Calculations with SevenNet-0 in SevenNet, done one candidate at a time, are used to find which of 14 crystals that contain nickel has a longitudinal speed of sound of 5.901 km/s within 0.100 km/s. Below, the candidates appear with their mean atomic mass, which is known in advance.

\begin{tabular}{lr}
\hline
candidate & mean atomic mass (u) \\
\hline
Ni2PdPt (P2/m) & 105 \\
NiAgPd4Sn2 (Pmmm) & 104 \\
TaCo2Ni (R-3m) & 89 \\
NiPtRu2 (P3m1) & 114 \\
ZnNiTe2 (R3m) & 95 \\
Ni3SnPbS2 (R-3m) & 81 \\
NiCu4AgSn2 (Pm) & 82 \\
CrNi2Mo (P4/mmm) & 66 \\
Al4Ni3Ru (P4/mmm) & 48 \\
Al2NiCu (P3m1) & 44 \\
NiSiGe (P4/nmm) & 53 \\
Al6Co2NiRu3 (P-3m1) & 53 \\
Co3NiPt (P3m1) & 86 \\
Co2NiPd (Pmmm) & 71 \\
\hline
\end{tabular}

Earlier results for crystals that contain nickel show that those with a higher mean atomic mass mostly have a lower longitudinal speed of sound. This guides the choice among the candidates.

1. The search opens with NiPtRu2, whose longitudinal speed of sound comes out as 5.260 km/s.
2. With the result too low, Ni2PdPt is chosen for its lower mean atomic mass of 105 u. It returns 4.685 km/s.
3. Contrary to the rule of thumb, Ni2PdPt lands further from the target. Other factors besides mean atomic mass play a part. Since the result falls short of the target, Ni3SnPbS2 follows, its mean atomic mass being lower at 81 u. The result is 3.275 km/s.
4. With Ni3SnPbS2, the result moves the wrong way, which shows that mean atomic mass alone does not decide the outcome. With the result too low, Al2NiCu is chosen for its lower mean atomic mass of 44 u. It returns 5.909 km/s.

This is the crystal the search was looking for, found after four runs.